**Searching among crystals of space group Imm2 for a chosen longitudinal speed of sound**

The question here is which of 12 crystals of space group Imm2 has a longitudinal speed of sound of 5.397 km/s, to within 0.100 km/s. I calculated the longitudinal speed of sound of the candidates one after another with PET-OMAD-S, using UPET. The following table lists the mean atomic mass, already known for every candidate.

| candidate | mean atomic mass (u) |
|---|---|
| In3SbAsP | 95 |
| Mg3SeS2 | 36 |
| Si3Ge2Sn | 58 |
| Cd5TeSe2S2 | 91 |
| Ti2NbCN2 | 38 |
| TaNbBi2 | 173 |
| Ga5SbAs4 | 77 |
| HfTaNbC3 | 81 |
| Al2InSb3 | 89 |
| Cu4Au3 | 121 |
| Hf2Ta2NbC5 | 87 |
| Zr8TeSe3N8 | 60 |

The choice of candidates was guided by earlier results for crystals of space group Imm2, in which a higher mean atomic mass was mostly accompanied by a lower longitudinal speed of sound. The search opened with Cu4Au3, which yielded 3.746 km/s. The value falls short of the target. I therefore chose a candidate with a lower mean atomic mass, namely Ga5SbAs4 (77 u), and obtained 4.486 km/s. This is too low, so I turned to a crystal with a lower mean atomic mass: Si3Ge2Sn, whose mean atomic mass is 58 u. It gave 5.298 km/s. With this result inside the tolerance, I identified this crystal as the one sought.